Required biaxial strain in the (0001) plane for a given maximum zone-centre phonon frequency without LO shift of TiSiC2 (P6_3mc)

Goal: find the biaxial strain in the (0001) plane that brings the maximum zone-centre phonon frequency without LO shift of TiSiC2 (P6_3mc) to 807 cm⁻¹ within 1 cm⁻¹, using PBEsol calculations in VASP. Only the following settings can be run: -3, -2, -1 and 0 %.

The first run, at 0 %, gives 790 cm⁻¹. I began at one end of the available settings. The value was too low, so the only settings left to try were on one side, and I continued with -1 %. It gave 798 cm⁻¹. A linear estimate from the last two points puts the target near -2.1 %. I ran the closest setting, -2 %, and got 807 cm⁻¹. The result is within tolerance of the target, so no further runs are needed. Total: three runs.